# Search among crystals that contain titanium for a given mean nearest-neighbour distance

Which of 12 crystals that contain titanium has a mean nearest-neighbour distance of 2.065 Å, within 0.030 Å? Candidates are calculated one after another with PET-OMat-S, run in UPET 0.3.1. Each candidate's mean atomic mass is known from the start. The values are as follows.

| candidate | mean atomic mass (u) |
|---|---|
| Ti2GaSeS2 (C2) | 51.4 |
| TiAl2CoCu2 (Amm2) | 48.0 |
| TiV2WO8 (P2/m) | 38.5 |
| TiW4 (R-3m) | 156.6 |
| TiMoSi (P3m1) | 57.3 |
| TiTaNbN3 (P3m1) | 60.6 |
| SrCaTi2O6 (I-42m) | 31.9 |
| TiNbCrN3 (Imm2) | 39.1 |
| Ti3Al2Cu (P2/m) | 43.5 |
| Ti3MoSi4 (Pmm2) | 44.0 |
| TiRuS4 (Cmmm) | 46.2 |
| TiAl2Ag (R3m) | 52.4 |

The choice was guided by earlier results for crystals that contain titanium: where the mean atomic mass is higher, the mean nearest-neighbour distance is mostly larger as well. For TiAl2Ag, taken first, the mean nearest-neighbour distance is 2.809 Å. Above target, so the next candidate has a lower mean atomic mass: SrCaTi2O6 at 31.9 u, giving 2.084 Å. This crystal matches the target, so the search is stopped. Total: two runs.